## Screening crystals of space group P-3m1 that contain selenium for band gap

Which of 10 crystals of space group P-3m1 that contain selenium has a band gap of 0.241 eV, within 0.020 eV? The band gap is calculated with LDA in GPAW, one candidate at a time.

For each candidate, the mean nearest-neighbour distance is known from earlier calculations:

| candidate | mean nearest-neighbour distance (Å) |
|---|---|
| SnPb2Se3 | 2.98 |
| ZrHfSe4 | 2.64 |
| Mo2SeS3 | 2.40 |
| ScAgSe2 | 2.70 |
| Bi2SbSe3 | 2.97 |
| CdPb2Se3 | 2.90 |
| GeSn2Se3 | 2.86 |
| BeSe | 2.20 |
| ZrSnSe4 | 2.67 |
| SnSeS | 2.61 |

Earlier data on crystals of space group P-3m1 that contain selenium show that the band gap is mostly smaller where the mean nearest-neighbour distance is larger. This holds for crystals of space group P-3m1 that contain selenium and directs the search.

For Bi2SbSe3, the first candidate, the band gap comes out as 0.000 eV. The result falls short of the target. CdPb2Se3, whose mean nearest-neighbour distance is smaller at 2.90 Å, follows and gives 0.173 eV. Linear estimation places the target at a mean nearest-neighbour distance near 2.87 Å. Among the candidates left, GeSn2Se3 lies nearest, at 2.86 Å, and its result is 0.000 eV. Against expectation, GeSn2Se3 gives a value further from the target. The mean nearest-neighbour distance is not the whole story, and further candidates follow. Since the value is below the target, ScAgSe2 is chosen for its smaller mean nearest-neighbour distance of 2.70 Å. Its result is 0.248 eV. This is the crystal that was looked for, and the search ends.